## Search over strain along [001] under uniaxial stress for a set transverse strain of NiSi2 (fluorite)

The question is which strain along [001] under uniaxial stress brings the transverse strain of NiSi2 (fluorite) to 0.905 %, within 0.090 %. Calculations with MACE-MPA-0 in MACE answer it. The set of possible settings is limited to -2.4, -1.2, +1.2 and +2.4 %.

The search starts at -1.2 %. The result is 0.464 %. So far the result is too low. Since a crystal that is stretched in one direction usually shrinks across it, the next setting is -2.4 %. It gave 0.941 %. This is within the tolerance. The search ends. An interpolation between the runs places an exact 0.905 % at about -2.31 %.